In this example we had 10 crystals of space group Pn-3m and wanted to find one with a volume per atom of 14.6 Å³, within 0.8 Å³. We calculated the volume per atom with PBE in VASP, one candidate at a time.

We already had the mean atomic mass of all candidates, as shown in the table below.

| candidate | mean atomic mass (u) |
|---|---|
| Al3As2 | 46.2 |
| Y2F | 65.6 |
| Ti2O | 37.2 |
| B3C2 | 11.3 |
| Ga2H | 46.8 |
| GaSb2 | 104.4 |
| TaSi2 | 79.0 |
| NiGe2 | 68.0 |
| Au2Sb | 171.9 |
| HfSi2B2 | 51.3 |

Our choice was guided by earlier results for crystals of space group Pn-3m. In those, a higher mean atomic mass had mostly come with a larger volume per atom. We began with Y2F and obtained a volume per atom of 24.9 Å³. The last value was too high, so we looked for a lower mean atomic mass. With 11.3 u, B3C2 fit, and it gave 6.3 Å³. A straight line through the last two results put the target at a mean atomic mass of about 35.5 u. Of the candidates left, Ti2O came nearest (37.2 u), and it gave 15.1 Å³. Since this matched the target of 14.6 Å³ closely enough, we had found the crystal we wanted.